Target: minimum direct gap of 3.511 eV for Li2TaNbO6 (R3), within 0.008 eV. Setting to vary: pressure. Calculations with PBE in SIESTA 5.4.2. Settings are limited to 0, 2, 4, 6 and 8 GPa. Other values cannot be run.

Initial setting 0 GPa. Got 3.467 eV.

Too low at the first run, which sat at the edge of the settings. So we can only go one way. The next run uses 2 GPa. Result: 3.506 eV.

That is within the tolerance. We stop here.